Below, the strain along [0001] under uniaxial stress is varied for In2CO (R-3m) until its density lies within 0.005 g/cm³ of 7.736 g/cm³. The calculations were done in SevenNet with SevenNet-l3i5. Calculations are available only at the following settings: -2.4, -1.6, -0.8 and 0 %.

At 0 %, the first run gives 7.633 g/cm³. The value so far is too low. Since stretching a crystal usually lowers its density, the next run moves to −1.6 %, which gives 7.704 g/cm³. A linear estimate from the last two runs puts the target near −2.32 %. We use the closest available setting, −2.4 %, and get 7.739 g/cm³. With this result the target of 7.736 g/cm³ is met, and the search ends.